Which biaxial strain in the (001) plane gives Si5SnC6 (Pm) the wanted minimum direct gap

I want to know at which biaxial strain in the (001) plane the minimum direct gap of Si5SnC6 (Pm) reaches 2.72 eV, within 0.01 eV. I answer this with PBE0@PBE calculations in GPAW. The geometries come from an earlier relaxation with PBEsol. The available runs cover -1.5, -0.75, 0, +0.75 and +1.5 % and nothing in between.

The run at 0 % comes out at 2.62 eV. That is too low, and one run does not tell me which way to go, so I try +0.75 % next. It gives 2.67 eV. By a linear estimate from the last two runs, the target lies near +1.50 %. I run the closest available setting, +1.5 %, and get 2.72 eV. This result meets the target within the tolerance, and three runs were enough.